My aim in this section is to find the thickness of a film with (11-20) faces at which GaAgBrN (R3m) attains an ionisation energy of 5.49 eV, to within 0.04 eV. The calculations were done with PBEsol, using VASP. Calculations are available only at the following settings: 5, 6.7, 8.3 and 10 Å.

At 8.3 Å, the starting point, the result is 6.21 eV. The value is above the target, and a single run does not show which way to go. A second calculation at 5 Å gives 5.50 eV. With this result inside the tolerance, no further runs are needed. The search took two runs.